Here is how I found the strain along [100] under uniaxial stress at which MgZnCd2Se4 (Amm2) has a band gap of 0.68 eV, to within 0.01 eV. All runs were done with LDA in Quantum ESPRESSO 7.5. The crystal structures themselves had been relaxed beforehand with PBEsol. Runs are possible only at -3.6, -2.4, -1.2 and 0 %, so that is the set of settings to choose from.

My starting point was 0 %, and the result there was 0.81 eV.

With the first run at the very end of the range and its value too high, there was just one direction left to go. -2.4 % came next and gave 0.73 eV.

Drawing a straight line through the last two results puts the target at roughly -3.9 %. The closest setting I could use was -3.6 %, and there the result was 0.68 eV.

Since this lies within the tolerance, the search was complete after three runs.